Calculations with PBE0 in PySCF were performed for one candidate at a time, in order to identify among 11 crystals with the half-Heusler structure one whose band gap is 2.20 eV, within 0.20 eV. The crystal structures had previously been relaxed with PBEsol.

The following table gives the known mean atomic mass of every candidate.

| candidate | mean atomic mass (u) |
|---|---|
| LiZnP | 34 |
| SrHF | 36 |
| VFeSb | 76 |
| VOsSb | 121 |
| BaHF | 52 |
| VRuSb | 91 |
| HfNiGe | 103 |
| TiCoBi | 105 |
| HfNiSn | 119 |
| TiCoSb | 76 |
| CaHF | 20 |

For crystals with the half-Heusler structure, earlier results indicate that the band gap is mostly smaller where the mean atomic mass is higher. This was taken into account when the candidates were chosen.

For VRuSb, the first candidate, the calculation gave 1.86 eV. Too low a result led to the choice of a crystal with a lower mean atomic mass, namely TiCoSb (76 u), which yielded 2.21 eV. Since the result corresponds to the target of 2.20 eV, this crystal was taken as the one sought.